Searching crystals of four elements for a target effective hole mass

Among 13 crystals of four elements, we look for one with an effective hole mass of 1.060 mₑ, within 0.090 mₑ. Each candidate is calculated in turn with LAK in VASP. Before these calculations, the crystal structures had been relaxed with r2SCAN.

Earlier calculations give the band gap of each candidate:

| candidate | structure | band gap (eV) |
|---|---|---|
| TiSiGe2O8 | Cmmm | 2.4 |
| KLaZr2O6 | I-42m | 4.4 |
| KHf2BiS6 | P4/mmm | 0.7 |
| K2AgSbBr6 | Fm-3m | 1.3 |
| WSiSn2O8 | R3m | 2.3 |
| ZrTiSn2O6 | P4mm | 2.0 |
| Ca2HfSnO6 | C2/m | 5.1 |
| Cs2GeSnBr6 | P4/mmm | 0.3 |
| SnAsPS6 | R3 | 0.7 |
| Zn2Cd3HgTe6 | Cm | 0.9 |
| LaAl2BiO6 | P4/nbm | 3.6 |
| AlGa2BSb4 | Cm | 0.3 |
| LaNbSn2O6 | R-3 | 2.5 |

Among crystals of four elements, a larger band gap has mostly gone with a larger effective hole mass in earlier results, and the search uses this. We begin with KLaZr2O6. Its effective hole mass comes out as 1.392 mₑ. The last value is too high. A smaller band gap points to LaAl2BiO6, at 3.6 eV, which gives 1.085 mₑ. Its value matches the target of 1.060 mₑ within the tolerance, so this is the crystal the search looked for.